**Search over biaxial strain in the (0001) plane for a chosen density of MgZn3O4 (P3m1)**

This search looks for the biaxial strain in the (0001) plane at which the density of MgZn3O4 (P3m1) hits 5.11 g/cm³ to within 0.01 g/cm³, using PET-OMAD-S as implemented in UPET. Only -2.4, -1.2, 0, +1.2 and +2.4 % are available as settings for a run.

Starting point: 0 %, which gives 4.99 g/cm³.

The value so far is too low. Since stretching a crystal usually lowers its density, the next setting to try is -1.2 %, which gives 5.05 g/cm³.

Drawing a straight line through the last two points puts the target near -2.4 %. So we go to -2.4 %, which gives 5.11 g/cm³.

This is close enough to the target of 5.11 g/cm³, and the search stops after three runs.